This section reports on a search among 12 crystals that contain hafnium for one with a formation energy of -3.163 eV/atom, with a tolerance of 0.100 eV/atom. Each candidate is calculated in turn with PBEsol in Quantum ESPRESSO 7.5.

The known values of mean atomic mass for the candidates are collected in the table below.

| candidate | structure | mean atomic mass (u) |
|---|---|---|
| Hf2CrN3 | C2/m | 75.2 |
| HfTi5Sn4 | P4/m | 89.3 |
| HfO2 | P4_2/mnm | 70.2 |
| HfTi2TaSi4Ge4 | C222 | 71.5 |
| SrHfTiPbO6 | Pmmm | 61.7 |
| Ba3HfNb2O9 | P4/mmm | 61.4 |
| ZrHf2MoN4 | P2/m | 75.0 |
| Zr2HfCN2 | P-3m1 | 66.8 |
| ZrHfSO | P3m1 | 79.4 |
| Ba4HfO6 | R-3c | 74.9 |
| HfAuSiP | P4/nmm | 108.6 |
| La4Zr2HfO12 | R-3 | 58.3 |

Within crystals that contain hafnium, earlier results suggest that the formation energy is mostly higher where the mean atomic mass is higher. The candidates are chosen with this in mind.

The first candidate is HfTi2TaSi4Ge4, whose formation energy comes out as -0.530 eV/atom. Because the result is too high, a candidate with a lower mean atomic mass followed, namely La4Zr2HfO12 with 58.3 u. The calculated value is -3.567 eV/atom. From a linear estimate through the last two points, a mean atomic mass of about 60.1 u is expected to meet the target. Ba3HfNb2O9, with 61.4 u, lies closest, and it gave -3.114 eV/atom. The result matches the target of -3.163 eV/atom, so this is the crystal that was looked for.